This section determines, by LDA calculations in the unnamed code, the pressure that brings the band gap of BeSe (zinc blende) to 2.00 eV within 0.03 eV. Calculations are available only at the following settings: -2, -1, 0, 0.9, 2.1, 4.5, 9, 15, 22.5 and 30 GPa.

The search begins at -1 GPa, where the value obtained is 2.43 eV. This is too high. A single run does not show the direction of change, so a second run is made at 2.1 GPa, giving 2.35 eV. From the last two runs a linear estimate gives about 15.66 GPa, so the next run is at 15 GPa, the nearest setting to it. It returns 2.06 eV. The last step fell short of the target. A run further along, at 22.5 GPa, yields 1.92 eV. The search ends without a setting within the tolerance. The neighbouring settings 15 GPa and 22.5 GPa give results on either side of 2.00 eV. The nearest result is that of 15 GPa, 2.06 eV. A straight line between the two results gives the target at approximately 18.21 GPa.